### Adjusting biaxial strain in the (11-20) plane to reach a set minimum direct gap for SiC (P6_3mc)

Question: at which biaxial strain in the (11-20) plane does the minimum direct gap of SiC (P6_3mc) reach 2.86 eV, within 0.01 eV? Answered by calculations with PBEsol in the unnamed code. Settings that can be run are limited to 0, +1, +2 and +3 %.

The first calculation, at 0 %, yields 3.02 eV. The starting setting was the end of the available range, and its value was too high. The search can move in one direction only. Next: +2 %, giving 2.90 eV. A straight line through the last two runs reaches the target at about +2.7 %. Nearest available setting +3 %: 2.83 eV. +2 % and +3 % are adjacent settings. The target 2.86 eV lies between their results, but neither is within tolerance. Closest: +3 %, with 2.83 eV. Linear interpolation between the two reaches the target at about +2.6 %.